I want the thickness of a film with (11-20) faces at which Zn4TeSe2S (P3m1) has an electron affinity of 3.60 eV, to within 0.03 eV. To find it, I run PBE calculations in Quantum ESPRESSO 7.5. Runs are only possible at 4.1, 6.1, 8.2 and 10.2 Å.

A first run at 4.1 Å yields 3.18 eV. Starting from the extreme setting gave a value that is too low, so I move inward to 6.1 Å. The result is 3.61 eV. With this I have met the target of 3.60 eV after two runs.